At what share of Pd replaced by Ag does the lattice parameter c of Co5Pd2 (R-3m) equal 15.070 Å to within 0.020 Å? This is determined by PBE calculations in the unnamed plane-wave code. Only the settings 0, 25, 50, 75 and 100 % can be computed.

A first calculation at 100 % returns 15.189 Å. An extreme setting was used first and gave a value above the target. The search is thus confined to the settings on the opposite side, of which 75 % is taken next. It yields 15.056 Å. With this result the target of 15.070 Å is reached within the tolerance, and the search stops. By interpolation, the setting for exactly 15.070 Å is about 77.6 %.